At which share of Mo replaced by Ta does the density of Mo (bcc) come to 13.42 g/cm³, within 0.30 g/cm³? Calculations with LDA in GPAW are used to answer this. Calculations are available only at the following settings: 0, 37.5, 50, 75 and 100 %.

The first run, at 75 %, gives 16.03 g/cm³.

Too high so far. To find out which way to move, a second run is made at 50 %, and it yields 14.43 g/cm³.

Drawing a straight line through the last two results gives about 34 % for the target. The run is made at 37.5 %, the nearest available setting, and yields 13.50 g/cm³.

As this falls within the tolerance, the search is complete.